For Ge3Sn (P3m1) I look for the biaxial strain in the (0001) plane at which the volume per atom comes to 24.85 Å³, within 0.05 Å³, using LDA calculations in CP2K. Keep in mind that the only settings I am able to compute are -0.8, 0, +0.8 and +1.6 %.

My first calculation is at 0 %. It gives 24.52 Å³.

I have a value that is too low. Because stretching a crystal usually gives it more volume, the next setting to try is +1.6 %, and it yields 25.19 Å³.

A linear estimate based on the last two runs points to about +0.79 %. At +0.8 %, the nearest available setting, the result is 24.85 Å³.

The result lies within the tolerance of the target, so I am done after three runs.